PBE+D3(BJ) calculations in SIESTA are run one candidate at a time to find which of 12 crystals that contain germanium has a formation energy of 0.64 eV/atom, within 0.10 eV/atom. For the candidates, earlier calculations provide the volume per atom listed here.

| candidate | structure | volume per atom (Å³) |
|---|---|---|
| GeSiC2 | P3m1 | 11.26 |
| Mg2SiGeO6 | R3 | 9.50 |
| MgGeO3 | R32 | 9.97 |
| Mg3GeO4 | Cmmm | 10.64 |
| Ge3Sn8C3 | Cm | 24.00 |
| KAgGeF6 | F-43m | 17.36 |
| MgGeN2 | R3m | 12.27 |
| NaAgGeS3 | P2_1 | 23.66 |
| MgGeN2 | R-3m | 9.69 |
| Si8Ge3C3 | Cm | 16.44 |
| MgGeO2 | P2_1/m | 13.70 |
| Si2GeSn3N8 | Pm | 13.94 |

Among crystals that contain germanium, a larger volume per atom has mostly gone with a higher formation energy in earlier results. The search uses this as a guide. GeSiC2 is the first candidate. Its formation energy is 0.10 eV/atom. MgGeO2 follows, as its volume per atom of 13.70 Å³ is larger and the last result was too low. The result is −1.83 eV/atom. Contrary to the rule of thumb, the value for MgGeO2 is further from the target, so more than volume per atom matters. The search proceeds. Since the result is too low, Ge3Sn8C3 is chosen for its larger volume per atom (24.00 Å³). It gives 0.69 eV/atom. This is within the tolerance of the target, so this crystal is the one sought.